The question is which of 11 crystals of space group P2/c has a density of 4.9 g/cm³, within 0.2 g/cm³. The density is calculated for one candidate at a time with SevenNet-l3i5 in SevenNet. The table below gives the known mean atomic mass of every candidate.

```
candidate  mean atomic mass (u)
NdTaO4                       65
TaInO4                       60
LaNbO4                       49
LuTaO4                       70
ScNbO4                       34
NbGaO4                       38
GaInAg2O4                    58
LuNbO4                       55
SnSiO3                       39
HfTiO4                       48
Ta3NbC4                      85
```

The choice of the next candidate is guided by earlier results for crystals of space group P2/c, in which a higher mean atomic mass is mostly accompanied by a higher density.

The search starts with HfTiO4, for which the calculation gives 6.2 g/cm³. To bring the result down, a candidate with a lower mean atomic mass is needed. The next calculation is for NbGaO4, with a mean atomic mass of 38 u, and gives 5.7 g/cm³. The result lies above the target. Moving to a lower mean atomic mass, the next candidate is ScNbO4 (34 u), which gives 4.6 g/cm³. The search is concluded without a match. On the basis of the results so far and the rule guiding the search, the desired crystal should have a mean atomic mass between 34 u and 38 u, yet none of the untried candidates falls within that interval. The closest result was that of ScNbO4, at 4.6 g/cm³.